We determine the strain along [001] under uniaxial stress at which the minimum direct gap of Ta2O5 (Cmmm) reaches 2.812 eV within 0.030 eV, using RPBE calculations in SIESTA. Runs are available at -1.5, 0, +1.5 and +3 % and at no intermediate values.

Starting from +1.5 %, the result is 2.603 eV. The value falls short of the target. Since a single run gives no direction, we try 0 % next, obtaining 2.753 eV. Further along, at -1.5 %, the result is 2.887 eV. Although the target of 2.812 eV falls between the results for -1.5 % and 0 %, neither neighbouring setting is within the tolerance. The nearest result, 2.753 eV, comes from 0 %. Interpolating linearly gives an estimate of about -0.7 %.